## Locating the shear strain between [110] and [001] at which PbF2 (fluorite) attains a prescribed mean nearest-neighbour distance

For PbF2 (fluorite), the aim is to find the shear strain between [110] and [001] at which the mean nearest-neighbour distance comes to 2.603 Å within 0.002 Å. Calculations with MACE-MPA-0, carried out in MACE 0.3.16, settle the matter. The calculations, however, can be carried out only at the settings 0, +1.5, +3 and +4.5 %, and the answer must therefore be sought among these values.

We begin at +3 %, where the calculation gives 2.579 Å. Being too low, this calls for a change of setting, but its direction cannot be told from one run. A second run at 0 % gives 2.603 Å. With 2.603 Å at 0 %, the target of 2.603 Å is met, and the search ends after two runs.